### Search over strain along [100] under uniaxial stress for a wanted density in VWN2 (Imm2)

Runs with PBE in VASP are to find the strain along [100] under uniaxial stress at which the density of VWN2 (Imm2) is 11.450 g/cm³, within 0.010 g/cm³. Choice of setting is restricted to -3, -2, -1 and 0 %.

The first setting, -2 %, gives 11.587 g/cm³. Value too high. Because stretching a crystal usually lowers its density, the search moves to 0 %. Result: 11.445 g/cm³.

This lies within tolerance. No further runs are needed. An interpolation between runs puts exactly 11.450 g/cm³ at about -0.07 %.